Which of 11 crystals that contain scandium has an effective hole mass of 1.084 mₑ, within 0.040 mₑ? We calculate the effective hole mass one candidate at a time with r2SCAN+D3(BJ) in the unnamed plane-wave code.

The table below gives the band gap of each candidate, taken from earlier calculations.

| candidate | structure | band gap (eV) |
|---|---|---|
| ScGaAu2S4 | P-3m1 | 1.19 |
| ScAlO3 | R3c | 5.28 |
| ScGaAu2Se4 | P-3m1 | 0.40 |
| ScSbTe2Se | R3m | 1.13 |
| ScTaO4 | P-4m2 | 3.07 |
| Sc2Se3 | C2/m | 1.05 |
| ScNbS4 | I-4 | 2.01 |
| ScInN2 | Pmn2_1 | 1.91 |
| ScZn2Ga3O8 | R-3m | 3.31 |
| ScAlTe3 | P3m1 | 0.60 |
| BaScIO2 | Cmcm | 3.55 |

Earlier results for crystals that contain scandium show that those with a larger band gap mostly have a larger effective hole mass, and this guided the choice of candidates.

The search starts with Sc2Se3, for which the effective hole mass is 0.684 mₑ. To raise the result, we choose a crystal with a larger band gap, ScNbS4 at 2.01 eV, which gives 2.345 mₑ. The straight line through the last two points reaches the target at a band gap near 1.28 eV, and ScGaAu2S4, whose band gap of 1.19 eV is closest among those left, yields 0.645 mₑ. The result is below the target, so ScInN2, with a larger band gap of 1.91 eV, is calculated next and gives 1.083 mₑ. This is the crystal that was sought, and the search ends here.